This section determines, by LDA calculations in GPAW 26.7.0, the strain along [0001] under uniaxial stress for which the uniaxial stress of BaTiO3 (R3m) is −9.111 GPa, within 0.800 GPa. The setting can take only the values -3, -1.5, +1.5 and +3 %, and no others are available for calculation.

A first calculation at −1.5 % gives a value of −4.409 GPa.
At this stage the result was too high. It is known that more stretching needs more tensile stress. Accordingly, the search moved to −3 %, where the calculated value was −9.264 GPa.
This result lies within the tolerance, and the search ended.